Among 12 films that contain lutetium, one with an ionisation energy of 3.886 eV within 0.100 eV is searched for. Each candidate is calculated in turn with PBEsol using GPAW 26.7.0.

Earlier calculations give the following values of mean nearest-neighbour distance for the candidates.

| candidate | crystal structure | film | mean nearest-neighbour distance (Å) |
|---|---|---|---|
| Lu2O3(10-11) | P-3m1 | 8.1 Å | 2.19 |
| LuAuSn(110) | half-Heusler | 4.6 Å | 2.75 |
| LuAgSe2(001) | P2_12_12_1 | 13.4 Å | 2.62 |
| LuYO3(11-20) | P6_3/mmc | 7.3 Å | 2.11 |
| Li2LuBiS4(010) | C2/m | 7.7 Å | 2.47 |
| LuVO4(001) | I4_1/a | 11.0 Å | 1.81 |
| LuCuS2(11-20) | P3m1 | 7.6 Å | 2.32 |
| Lu2Si2O7(110) | C2/m | 10.6 Å | 1.74 |
| LuCuIN(11-20) | P3m1 | 7.4 Å | 2.12 |
| LuF3(10-10) | P-3m1 | 13.4 Å | 2.17 |
| Lu2S3(0001) | R-3c | 6.0 Å | 2.50 |
| CsLuS2(11-20) | R-3m | 5.9 Å | 2.80 |

For films that contain lutetium, earlier calculations indicate that the ionisation energy is mostly lower where the mean nearest-neighbour distance is larger. Candidates are selected with this in mind.

For Lu2Si2O7(110), the first candidate, the ionisation energy comes out as 6.650 eV. Since the value is too high, LuCuS2(11-20) is calculated next for its larger mean nearest-neighbour distance of 2.32 Å. The result is 4.743 eV. The linear estimate based on the last two results is a mean nearest-neighbour distance of 2.58 Å. LuAgSe2(001), with 2.62 Å, is the closest candidate left, and 5.809 eV is obtained. The result for LuAgSe2(001) moved away from the target, against the rule of thumb, so the mean nearest-neighbour distance is not all that counts. The search is continued. Since the value is too high, CsLuS2(11-20) is calculated next for its larger mean nearest-neighbour distance of 2.80 Å. The result is 3.892 eV. This matches 3.886 eV within the tolerance, so the search is concluded with this crystal.